Locating the wanted band gap among crystals that contain caesium

Among 9 crystals that contain caesium, the workflow seeks one with a band gap within 0.40 eV of 8.22 eV, calculating the band gap with GLLB-SC in GPAW 26.7.0 for one candidate at a time. Crystal structures come from a prior relaxation with PBEsol. The mean atomic mass is available for all candidates beforehand:

```
candidate,mean atomic mass (u)
Cs2Se3 (Cmc2_1),101
Cs2NaYCl6 (Fm-3m),59
Cs2ZrI6 (Fm-3m),124
CsI (rock salt),130
CsF (rock salt),76
CsKHfF6 (P3m1),52
Cs2Tl2I3Cl3 (R3m),116
CsCu2I3 (Cmcm),107
CsRb3CuIrC4 (P3m1),69
```

Within crystals that contain caesium, candidates with a higher mean atomic mass have mostly shown a smaller band gap in earlier results, which directs the selection. CsKHfF6 comes first and gives 12.12 eV. Too high. A candidate with a higher mean atomic mass is next, CsF (76 u), which gives 10.55 eV. The linear estimate from the last two results is a mean atomic mass of about 112 u. The closest candidate left is Cs2Tl2I3Cl3, at 116 u, which gives 1.04 eV. To raise the result, Cs2Se3 is tried, with a lower mean atomic mass of 101 u. It gives 1.72 eV. The search ended without a match. Based on the results so far and the search rule, the wanted crystal should have a mean atomic mass between 76 u and 101 u, but no untried candidate falls in that range. The closest result was that of CsF, at 10.55 eV.